We look for the biaxial strain in the (001) plane that brings the volume per atom of FeP (Pnma) to 11.80 Å³, allowing a deviation of 0.03 Å³. The runs are PET-OMat-S calculations carried out in UPET. Calculations are available only at 0, +1.5, +3 and +4.5 %, so the answer has to be chosen from among these settings.

At 0 %, the first run gives a value of 11.32 Å³. We know that stretching a crystal usually gives it more volume. With the value so far too low, this tells us to continue with +1.5 %, and that run yields 11.56 Å³. The linear estimate from the last two runs is about +3.0 %, so the next run is at the nearest available setting, +3 %. It gives 11.80 Å³. This meets the target of 11.80 Å³ within the tolerance, which ends the search.